## Finding the biaxial strain in the (0001) plane at which Ti (hcp) reached a chosen maximum zone-centre phonon frequency without LO shift

The question was at which biaxial strain in the (0001) plane Ti (hcp) would have a maximum zone-centre phonon frequency without LO shift of 196 cm⁻¹, to within 1 cm⁻¹. Calculations with PET-MAD-S 1.6 in UPET 0.3.1 were used to answer it. For this question, the available settings were 0, +0.8, +1.6 and +2.4 %, and each run used one of these values.

The first setting tried was +2.4 %, and the result was 199 cm⁻¹.

The value from the first run was too high, and that run had been made at one end of the range of settings. This left only settings on one side, and of these +1.6 % was run next, giving 196 cm⁻¹.

This result was close enough to the target of 196 cm⁻¹, and the search was stopped after two runs.